## Data for films that contain antimony: locating a given work function

Among 8 films that contain antimony, one with a work function of 4.120 eV is wanted, to within 0.040 eV. The work function is obtained for each candidate in turn with WC, using SIESTA.

For each candidate, the mean nearest-neighbour distance is already known from previous calculations and is tabulated below.

| candidate | crystal structure | film | mean nearest-neighbour distance (Å) |
|---|---|---|---|
| CaSb2(010) | P2_1/m | 10.7 Å | 3.06 |
| Sn2Sb2Se5(010) | Cm | 8.9 Å | 2.78 |
| MgGeSb2(11-20) | P3m1 | 6.6 Å | 2.68 |
| LiPd2Sb(110) | Heusler | 9.0 Å | 2.66 |
| La2Sb(100) | I4/mmm | 9.1 Å | 3.25 |
| In5Bi3Sb2(100) | – | 12 Å, Sb at the surface | 3.08 |
| Sn2SbCl(11-20) | R-3m | 6.7 Å | 2.95 |
| LuScBiSb(11-20) | R3m | 6.4 Å | 2.91 |

Among films that contain antimony, a larger mean nearest-neighbour distance has mostly gone with a smaller work function in earlier results, and the choice of candidates is guided by this. The first calculation, for CaSb2(010), yields 3.790 eV. Since the result falls short of the target, Sn2SbCl(11-20) is chosen next for its smaller mean nearest-neighbour distance of 2.95 Å. Its value is 4.146 eV. The search therefore ends here, after two runs, with this crystal as the answer.